Using VASP with PBE, candidates among 12 crystals that contain aluminium are calculated one by one until one has a volume per atom of 29.273 Å³, within 0.800 Å³. For each candidate the table gives the mean atomic mass, which is known beforehand.

| candidate | mean atomic mass (u) |
|---|---|
| ZnAlAg6 (P4/mmm) | 92 |
| AlGaIn6Se8 (Amm2) | 89 |
| Al3CoNi2 (Cmmm) | 43 |
| AlGa5Sb6 (P3m1) | 92 |
| AlGaInSb3 (P3m1) | 96 |
| Al5GaWO12 (P1) | 31 |
| Al4Bi2SbP (P3m1) | 85 |
| Al3SbAs2P2 (Fmm2) | 52 |
| Al8Cu3Rh (C2) | 42 |
| Gd3AlC (Pm-3m) | 102 |
| Sc3AlN4 (I4/mmm) | 27 |
| Al3Ga2InN6 (Pm) | 35 |

Choice of candidate uses a trend from earlier results: among crystals that contain aluminium, those with a higher mean atomic mass mostly have a larger volume per atom.

Beginning with AlGaInSb3 gives 32.202 Å³. To bring the value down, AlGaIn6Se8 is chosen (mean atomic mass 89 u, lower). Result: 29.366 Å³. This is the crystal that was looked for, so the search stops here.